This workflow searches 9 crystals that contain strontium for one whose effective hole mass equals 0.83 mₑ to within 0.03 mₑ, calculating candidates one after another with PBEsol in VASP.

Earlier calculations already provide the minimum direct gap for every candidate, and these values are collected in the following table.

| candidate | minimum direct gap (eV) |
|---|---|
| SrGaGeH (P3m1) | 0.416 |
| SrCa2S3 (P-3m1) | 2.881 |
| Ba3SrTaNbS9 (P3m1) | 0.445 |
| SrYbMg4Sb4 (P2/m) | 0.698 |
| Sr6GaAs5 (P6_3/mcm) | 0.865 |
| SrPbNF (R3m) | 1.492 |
| SrAg2Se2 (P-3m1) | 0.408 |
| SrZn2P2 (P-3m1) | 0.891 |
| Sr2AlSbO6 (Fm-3m) | 2.179 |

For crystals that contain strontium, a larger minimum direct gap has mostly been found together with a larger effective hole mass in earlier results. The search uses this to decide which candidate to calculate next. The search starts with SrGaGeH, and the calculation gives 0.21 mₑ. The result falls short of the target, so the search moves to SrPbNF, whose minimum direct gap of 1.492 eV is larger. It gives 1.84 mₑ. Following a straight line through the previous two results, the target should lie at a minimum direct gap near 0.825 eV. Of the crystals not yet calculated, Sr6GaAs5 (0.865 eV) is closest, giving 0.81 mₑ. This crystal is therefore the one the search was looking for, and the search ends after three runs.